Which of 12 crystals that contain gallium has an elastic constant C44 of 24.6 GPa, within 3.0 GPa? We calculate the elastic constant C44 one candidate at a time with MACE-MPA-0 in MACE. For each candidate, the table gives the mean nearest-neighbour distance known from earlier calculations.

```
candidate    structure  mean nearest-neighbour distance (Å)
NbGaGeC           P3m1                                2.214
GaCuO2        P6_3/mmc                                1.909
Zn2GaIn3O8        R-3m                                2.070
AlGa4In3Sb8       P3m1                                2.712
ScAlGaInS6          R3                                2.462
ScGaO3              R3                                1.996
GaPb2           I4/mmm                                3.216
Al3GaO6             R3                                1.884
Mn2GaCo4Si        R-3m                                2.407
HfGaNi2As         I4mm                                2.452
Al2GaInS6        P-6m2                                2.460
V3Mn3Ga2N2       P-4m2                                2.107
```

Among crystals that contain gallium, a larger mean nearest-neighbour distance mostly goes with a lower elastic constant C44, according to earlier results. This guides our choice of candidates.

Al3GaO6 comes first. Its elastic constant C44 is 116.5 GPa. We need a larger mean nearest-neighbour distance and take AlGa4In3Sb8, with 2.712 Å. It returns 20.5 GPa. That is too low, so we take a crystal with a smaller mean nearest-neighbour distance: ScAlGaInS6, with 2.462 Å. It gives 23.7 GPa. That matches the target 24.6 GPa within the tolerance, and the search stops at this crystal after three runs.